We next determine the biaxial strain in the (110) plane that gives MgTlH3 (cubic perovskite) a minimum direct gap of 3.10 eV, within 0.01 eV, through a series of PBE calculations in CP2K 2026.2. Runs are available at 0, +1, +2 and +3 % and at no other settings.

A first run at 0 % returns 3.25 eV. Because the first run was already at a limit of the range and came out too high, the remaining choices all fall on one side. +1 % was next in line and produced 3.19 eV. We are closer now but not there yet, so we went on to +2 % and found 3.10 eV. This is within the tolerance of the target value, so the search ends here after three runs.